The biaxial strain in the (0001) plane at which the volume per atom of LiNbO2 (P6_3/mmc) reaches 9.367 Å³, within 0.020 Å³, is sought here by calculations with PET-MAD-S 1.6 in UPET. The settings considered here are restricted to -1.5, -0.75, 0, +0.75 and +1.5 %.

The search is begun at 0 %, where 9.559 Å³ is found. It is known that stretching a crystal usually gives it more volume. With the current value too high, the calculation was therefore repeated at -1.5 %, which yielded 9.317 Å³. The target is bracketed by -1.5 % and 0 %. At -0.75 %, which lies in between, 9.438 Å³ is obtained. The target of 9.367 Å³ lies between the results for the neighbouring settings -1.5 % and -0.75 %, but neither result falls within the tolerance. The closest is -1.5 %, with 9.317 Å³. Linear interpolation between the two results places the target at about -1.19 %.